### Crystals that contain titanium with a given density of states near the Fermi level

The search seeks, among 10 crystals that contain titanium, one with a density of states near the Fermi level of 0.79 states/eV per atom to within 0.01 states/eV per atom, calculating each candidate in turn with RPBE in SIESTA. From earlier calculations, the candidates have the following mean nearest-neighbour distances.

| candidate | structure | mean nearest-neighbour distance (Å) |
|---|---|---|
| TiAl2Ag | Heusler | 2.80 |
| TiNbMo2 | Imm2 | 2.74 |
| Ti2SiC | R-3m | 2.29 |
| TiCoSi | P-62m | 2.44 |
| TiMoN2 | P6_3/mmc | 2.17 |
| TiMoN2 | P4/mmm | 2.16 |
| Sr2TiNbO6 | P4/mmm | 2.16 |
| TiTaAl2 | I4/mmm | 2.84 |
| Ti3CoPd2Ge3 | Amm2 | 2.53 |
| TiNiSi | P-62m | 2.45 |

Among crystals that contain titanium, a larger mean nearest-neighbour distance has mostly gone with a higher density of states near the Fermi level in earlier results. The choice of candidates follows this rule.

For TiNiSi, the first candidate, the density of states near the Fermi level comes out as 0.66 states/eV per atom. Since the value is too low, Ti3CoPd2Ge3 follows, with its larger mean nearest-neighbour distance of 2.53 Å. The result is 0.79 states/eV per atom. This meets the target of 0.79 states/eV per atom within the tolerance, so the crystal is the one looked for.